For 13 crystals of three elements, the formation energy is computed candidate by candidate with MACE-MPA-0+D3(BJ) in MACE until one reaches −1.99 eV/atom within 0.10 eV/atom.

For each candidate, the mean nearest-neighbour distance is available from earlier calculations and is given in the table below.

\begin{tabular}{lr}
\hline
candidate & mean nearest-neighbour distance (Å) \\
\hline
HfSiO4 (P2) & 1.7172 \\
MgZn3O4 (Pm-3m) & 2.1425 \\
SiTeO4 (Cmmm) & 1.8609 \\
Cd3S3O10 (P2\_1) & 1.6660 \\
Sc3InN4 (Pmmm) & 2.2384 \\
ZnSnO3 (R-3) & 2.0492 \\
ZrHfCl8 (P2) & 2.3895 \\
GaAlSb2 (Pmn2\_1) & 2.6498 \\
SnSiO4 (P2) & 1.7253 \\
Li2AgI3 (Cmc2\_1) & 2.7400 \\
In3SbAs2 (Cmc2\_1) & 2.6803 \\
Bi2Te2S (Cm) & 2.8655 \\
ScGaO3 (Cm) & 1.9486 \\
\hline
\end{tabular}

Among crystals of three elements, previous calculations indicate that those with a larger mean nearest-neighbour distance mostly have a higher formation energy, which is used to select the next candidate.

Starting with ScGaO3, the formation energy is −2.84 eV/atom.

The result is too low. Next is a crystal with a larger mean nearest-neighbour distance: ZrHfCl8, with 2.3895 Å. It gives −2.04 eV/atom.

The crystal therefore matches the target of −1.99 eV/atom within tolerance, after two runs.